Using ABINIT 10.8.3 with PBE, we search for the thickness of a hydrogen-capped film with (111) faces at which the band gap of Si (diamond) equals 1.42 eV within 0.03 eV. The runs are restricted to 6.3, 9.4, 12.6 and 15.7 Å, and no other settings can be used.

A first run at 15.7 Å yields 0.91 eV. At the extreme setting the value is too low. With no setting further out to try, the search has to continue on the opposite side, and 9.4 Å is the next candidate. Its result is 1.14 eV.

That moved the value the right way, though not far enough. Going further, to 6.3 Å, gives 1.43 eV. The target of 1.42 eV is met within the tolerance, and the search ends here.